We seek the biaxial strain in the (0001) plane at which HfTiS4 (P-3m1) attains a maximum zone-centre phonon frequency without LO shift of 345 cm⁻¹ to within 1 cm⁻¹, determining it through PET-OMat-S+D3(BJ) calculations in UPET. In practice this question can only be addressed at -2, -1, 0, +1 and +2 %, since these are the only settings at which runs are possible.

The first run, at 0 %, gives 356 cm⁻¹. Being too high, the value calls for a second run to find the direction, and at -2 % this yields 372 cm⁻¹.

On a linear estimate the target lies at about +1.4 %, and at +1 %, the nearest setting available, one obtains 348 cm⁻¹. Moving in the right direction without yet reaching the target, the search proceeds to +2 %, where the result is 341 cm⁻¹. The target of 345 cm⁻¹ falls between the results for +1 % and +2 %, two neighbouring settings, and since neither is within the tolerance, the search concluded without a match. The closest result is that of +1 %, at 348 cm⁻¹, while a straight line between the two points meets the target at about +1.4 %.

All of the runs mentioned in this section appear in the table below, listed in the order they were performed.

| strain (%) | max. phonon at Γ, no LO shift (cm⁻¹) |
|---|---|
| 0 | 356 |
| -2 | 372 |
| 1 | 348 |
| 2 | 341 |